# Selecting sheets that contain oxygen by their ionisation energy

We sought the crystal among 9 sheets that contain oxygen whose ionisation energy is 4.78 eV, within 0.08 eV. The ionisation energy was calculated for one candidate at a time with optB86b-vdW in VASP 6.6.1. Before these calculations, the structures were relaxed with PBE+D3(BJ), which is a different method. Previous calculations give the band gap of all candidates. They are summarised in the table that follows.

| candidate | form | band gap (eV) |
|---|---|---|
| SnO | 3 layers | 0.529 |
| LaIO | single layer | 3.399 |
| ZnWO4 | single layer | 3.545 |
| Bi2S2O | 2 layers | 0.647 |
| SnPbO2 | 4 layers | 0.847 |
| Tl2O | 4 layers | 0.823 |
| CaH2O2 | 2 layers | 3.407 |
| AgNO2 | 2 layers | 1.145 |
| MgH2O2 | 3 layers | 3.014 |

The search is guided by a trend seen in earlier results for sheets that contain oxygen. In these, a larger band gap is mostly accompanied by a higher ionisation energy.

The first candidate was ZnWO4, with an ionisation energy of 7.83 eV. The value was too high. The next candidate, SnO, has a smaller band gap of 0.529 eV, and it gave 4.47 eV. Drawing a straight line through the last two results gives a band gap of about 0.807 eV for the target. We chose Tl2O, at 0.823 eV, and obtained 4.79 eV. It is therefore the crystal that was looked for. The search required three runs.